## Finding a crystal with a set volume per atom among crystals of space group P1

Among 8 crystals of space group P1, we looked for a volume per atom of 23.133 Å³ to within 0.300 Å³, calculating one candidate at a time with PBEsol in the unnamed plane-wave code. The candidates and their already known mean atomic masses were as follows.

```
candidate       mean atomic mass (u)
ZnBe2Cd3S6                     51.08
CdAg2SnTe3S                   107.71
Ga2CuAgTeSe3                   84.42
InAgTeSe                      107.32
Si8GeSn3                       54.45
Cd2Cu4Si2Te7Se                 94.21
Al2InB3Sb5As                   73.74
Si3GeN4O2                      24.49
```

Among crystals of space group P1, a higher mean atomic mass had mostly gone with a larger volume per atom in earlier results, and we chose candidates accordingly.

A first calculation for Si3GeN4O2 gave 12.395 Å³. Since the result was too low, we chose Ga2CuAgTeSe3, with a higher mean atomic mass (84.42 u). Its result was 24.130 Å³. A linear estimate gave about 79.33 u for the mean atomic mass. The closest candidate left was Al2InB3Sb5As, with 73.74 u, and it came out at 23.032 Å³. The result was within the tolerance, and the search ended with this crystal.